### On the longitudinal speed of sound of crystals that contain oxygen and the search for a target value

The aim is to find, among 12 crystals that contain oxygen, a crystal whose longitudinal speed of sound equals 3.28 km/s to within 0.10 km/s. Candidates are evaluated successively by MACE-MPA-0 calculations with MACE.

The mean nearest-neighbour distance of each candidate, known from earlier calculations, is listed below.

```
candidate    structure  mean nearest-neighbour distance (Å)
Al3Ga4InO12      P-3m1                               1.9651
MnAlIn2O6        P-6m2                               1.9819
ZrHf3O8             P1                               2.0817
Rb6PbO5           I4mm                               2.5358
Al4CdCuO8        F-43m                               1.9569
BaCaTa2O6       P4/mmm                               2.1908
TaVO4             Cmmm                               2.0017
SnSbClO2          Cmcm                               2.4099
LaYCO              R3m                               2.5341
Sr2TiNbO6       P4/mmm                               2.1462
Zn5CdO6           P3m1                               2.0163
Ba2TaOsO6       P4/mmm                               2.1852
```

For crystals that contain oxygen, prior data suggest that the mean nearest-neighbour distance and the longitudinal speed of sound move in opposite directions: a larger mean nearest-neighbour distance mostly coincides with a lower longitudinal speed of sound. This relation is used to guide the search.

The search starts with MnAlIn2O6, which gives 6.72 km/s.

This result is too high, so a crystal with a larger mean nearest-neighbour distance is chosen next: LaYCO, with a mean nearest-neighbour distance of 2.5341 Å. It gives 5.99 km/s.

The value lies above the target. The next candidate, Rb6PbO5, has a larger mean nearest-neighbour distance of 2.5358 Å and gives 3.31 km/s.

Its result meets the target of 3.28 km/s, so this is the crystal that was looked for.